**Target density of KI (rock salt): scan over pressure**

We searched for the pressure that brought the density of KI (rock salt) to 3.805 g/cm³, within 0.040 g/cm³, using PBEsol calculations in Quantum ESPRESSO 7.5. Runs were limited to 0, 1.5, 3 and 4.5 GPa, and the answer was sought among these settings only.

At 0 GPa, the first calculation gave 3.208 g/cm³.
The next setting followed from physics: pressure raises the density. As the value was too low, we ran 3 GPa, which gave 3.778 g/cm³.
This was within the tolerance, and the search ended there.